## Selection among crystals that contain silicon of a crystal with a prescribed elastic constant C44

Among 11 crystals that contain silicon, a crystal is sought whose elastic constant C44 is 73.98 GPa, to within 4.00 GPa. For this purpose the elastic constant C44 is calculated candidate by candidate with PET-OMAD-S using UPET 0.3.1. From earlier calculations, the volume per atom is known for each of the candidates. The table below gives these values.

\begin{tabular}{lrr}
\hline
candidate & structure & volume per atom (Å³) \\
\hline
Si3Ge7 & R3m & 21.81 \\
LuRu2Si2 & I4/mmm & 15.85 \\
ReSi & P2\_13 & 13.48 \\
Mo3Si & Pm-3n & 14.35 \\
ZrPdSi & half-Heusler & 18.28 \\
Si2GeSn3 & I-4m2 & 27.22 \\
SiSn2Pb & P3m1 & 32.10 \\
WSiN2 & P3m1 & 10.40 \\
TiAgSi2 & P4/nmm & 14.84 \\
Si2Ge3Sn & I-4m2 & 23.44 \\
NbAgSi2 & P4/nmm & 15.29 \\
\hline
\end{tabular}

The choice is guided by a trend seen in earlier results for crystals that contain silicon: among them, a larger volume per atom mostly goes with a lower elastic constant C44.

1. A value of 32.64 GPa results for Si2GeSn3, the first candidate.
2. To raise the result, a crystal with a smaller volume per atom is required, and Si3Ge7, with 21.81 Å³, is selected. It gives 38.29 GPa.
3. A crystal with a smaller volume per atom is needed because the last value is too low. The choice falls on LuRu2Si2 (volume per atom 15.85 Å³), which gives 53.97 GPa.
4. The value is too low. The next candidate is therefore ReSi, whose volume per atom is smaller, at 13.48 Å³, and for which 130.07 GPa is obtained.
5. A straight line through the last two results places the target at a volume per atom of about 15.23 Å³. Of the candidates left, NbAgSi2 comes nearest, with 15.29 Å³, and it gives 72.77 GPa.

This crystal meets the target of 73.98 GPa within the tolerance and is thus the one that was sought. The search required five runs.